One candidate at a time, rev-vdW-DF2 calculations in VASP give the mean nearest-neighbour distance of 14 crystals of space group Pnma, until one reaches 2.748 Å within 0.030 Å.

The candidates, with their known mean atomic mass:

| candidate | mean atomic mass (u) |
|---|---|
| AsSI | 77.96 |
| CdGeO2 | 54.26 |
| SnO | 67.35 |
| MnOF | 29.98 |
| HgSe | 139.78 |
| P2S3 | 31.63 |
| SnCl2 | 63.20 |
| BiSI | 122.65 |
| GeICl | 78.33 |
| MgGeO2 | 32.23 |
| FeP | 43.41 |
| Lu2S3 | 89.22 |
| LiCoPO4 | 22.98 |
| BiSCl | 92.16 |

For crystals of space group Pnma, earlier results show mean atomic masses and mean nearest-neighbour distances rising together in most cases, and the choice of candidates follows this. We start with AsSI, which gives 2.524 Å. Too low, so we move to a higher mean atomic mass: BiSCl, with 92.16 u, gives 2.740 Å. The result is within tolerance, and the search ends with this crystal after two runs.